In this example we want to find the share of Ag replaced by Pd at which the density of states near the Fermi level of Ag (fcc) comes to 1.777 states/eV per atom, within 0.070 states/eV per atom. We answer this with calculations using PBEsol in VASP. Only 0, 25, 50, 75 and 100 % are available as settings for the runs, and any answer must be chosen from among them.

At 25 %, the starting point of the search, the result is 0.295 states/eV per atom.

The value falls short of the target, but we need a second point to see the trend. At 50 % we obtain 0.622 states/eV per atom.

Since the direction was right but the distance too small, the next run is at 100 %, which yields 1.774 states/eV per atom.

The result lies within the tolerance, which means the search is finished. Reaching 1.777 states/eV per atom took three runs.

Before moving on, let us collect the runs we have just described in one table, keeping the order in which they were done.

| share replaced (%) | DOS within 0.4 eV of the Fermi level (states/eV per atom) |
|---|---|
| 25 | 0.295 |
| 50 | 0.622 |
| 100 | 1.774 |